To find out at which biaxial strain in the (001) plane the effective hole mass of Ba2SrTi3O9 (Cm) equals 1.164 mₑ to within 0.005 mₑ, a series of r2SCAN calculations was run in GPAW 26.7.0. Only the settings -1, -0.5, 0, +0.5 and +1 % were available for the runs.

At 0 %, the first calculation gives 1.192 mₑ. The result is above the target, but with only one run it is not clear in which direction to change the setting, so I ran a second calculation at −1 %, giving 1.165 mₑ. This is close enough to the target of 1.164 mₑ, so the search ended after two runs.